Which of 14 crystals of space group P1 reaches a bulk modulus of 157.4 GPa, within 6.0 GPa? Each candidate is calculated in turn with SevenNet-0 in SevenNet.

The following table gives, for each candidate, the formation energy obtained in earlier calculations.

```json
[
  {"candidate": "Si2GeSn3Se12", "formation energy (eV/atom)": -0.303},
  {"candidate": "ScNb2VB4", "formation energy (eV/atom)": -0.727},
  {"candidate": "MgSiGeSnN4", "formation energy (eV/atom)": -0.448},
  {"candidate": "Hf2TiNbO8", "formation energy (eV/atom)": -3.144},
  {"candidate": "Ge3Se5O", "formation energy (eV/atom)": -0.411},
  {"candidate": "Al10GaInP6N6", "formation energy (eV/atom)": -0.622},
  {"candidate": "ZrHf3O8", "formation energy (eV/atom)": -3.540},
  {"candidate": "NaLi7HfO6", "formation energy (eV/atom)": -2.160},
  {"candidate": "ZrSi2GeN4O2", "formation energy (eV/atom)": -1.398},
  {"candidate": "Zn4Sn4Sb2AsP5", "formation energy (eV/atom)": -0.159},
  {"candidate": "Mg4SiGeSn2N8", "formation energy (eV/atom)": -0.651},
  {"candidate": "LiCuAgTeS3I", "formation energy (eV/atom)": -0.374},
  {"candidate": "Al3GaIn2P2N4", "formation energy (eV/atom)": -0.456},
  {"candidate": "Y2TaNbO8", "formation energy (eV/atom)": -3.112}
]
```

Among crystals of space group P1, a higher formation energy has mostly come with a lower bulk modulus in earlier results, which guides the selection.

For Y2TaNbO8, the first candidate, the bulk modulus comes out as 150.9 GPa.

This result is too low, so a crystal with a lower formation energy is taken next: Hf2TiNbO8, with a formation energy of -3.144 eV/atom. It gives 153.6 GPa.

The result meets the target of 157.4 GPa within the tolerance, so this is the crystal sought.